Finding a crystal with a chosen Debye temperature among crystals that contain oxygen

Among 14 crystals that contain oxygen, we search for one with a Debye temperature of 401 K within 10 K, calculating each candidate separately with SevenNet-l3i5+D3(BJ) in SevenNet 0.13.0. Earlier calculations give the following values of volume per atom for the candidates.

```
candidate           volume per atom (Å³)
ZnAlTlO4 (R3m)                    12.025
Sr3MgO4 (Pm-3m)                   15.616
HfZn4SiO8 (I-4)                   12.654
Ba2ZrPbO6 (I4/m)                  15.567
KLiNbSbO6 (R3)                    12.090
HfTiPb2O6 (Fm-3m)                 13.141
Mg2In2O5 (C2/m)                   11.991
Y4HfTi3O14 (R-3m)                 12.107
YAl2InO6 (Imm2)                   10.162
BaGaBH2O3 (P6_3/m)                12.263
As2O3 (Fd-3m)                     16.838
ZrHf2Si3O12 (P1)                  16.653
ScTaO4 (I-4m2)                    13.336
MgCd4O5 (R3m)                     15.798
```

The next candidate was chosen using a trend from earlier results for crystals that contain oxygen: a larger volume per atom mostly goes with a lower Debye temperature.

We start with Ba2ZrPbO6, which gives a Debye temperature of 344 K. Since the value is too low, the next candidate is ScTaO4, with a smaller volume per atom of 13.336 Å³. Its result is 405 K. The search stopped here, since this crystal gives the required value within the tolerance.